### Finding the pressure that gives Ni2SbAs (P-6m2) a target mean nearest-neighbour distance

At which pressure does the mean nearest-neighbour distance of Ni2SbAs (P-6m2) come to 2.433 Å, within 0.002 Å? To answer this, PBEsol calculations are run in the unnamed plane-wave code at several settings. No run can be made at settings other than 0, 2, 4, 6 and 8 GPa.

Starting at 2 GPa, the calculation returns 2.444 Å. Because pressure usually brings the atoms closer together, and the value so far is too high, the workflow moves to 6 GPa. This run gives 2.424 Å.

From the last two runs, a linear estimate puts the target at about 4.2 GPa. The run is made at 4 GPa, the nearest available setting, and gives 2.433 Å. That is close enough to the target of 2.433 Å, and the search stops after three runs.